I searched for the biaxial strain in the (100) plane at which the calculated density of NaHO (Cmcm) equals 2.02 g/cm³ within 0.01 g/cm³. All runs used CHGNet 0.3.0 in the chgnet package. I could run the calculations only at the following settings: -3.6, -2.4, -1.2 and 0 %.

My first calculation was made at 0 % and gave 1.96 g/cm³. The last result was too low, and because stretching a crystal usually lowers its density, the following run used -2.4 %. It returned 2.02 g/cm³. With this value inside the tolerance, I ended the search, having made two runs.